This part asks at which share of Si replaced by Ge the density of AlCo2Si2 (P-3m1) comes to 7.24 g/cm³, with a tolerance of 0.09 g/cm³. To answer this, calculations were run with r2SCAN in VASP. Only a fixed set of settings is available for the runs, namely 0, 25, 50, 75 and 100 %.

A first run is made at 25 %, and it gives 6.03 g/cm³. Because the result is too low and the direction is not yet known, a second run is made at 50 %. This gives 6.48 g/cm³. A straight line through the last two runs reaches the target at about 92 %. The nearest setting available is 100 %, which gives 7.29 g/cm³. With this value inside the tolerance, the search is finished.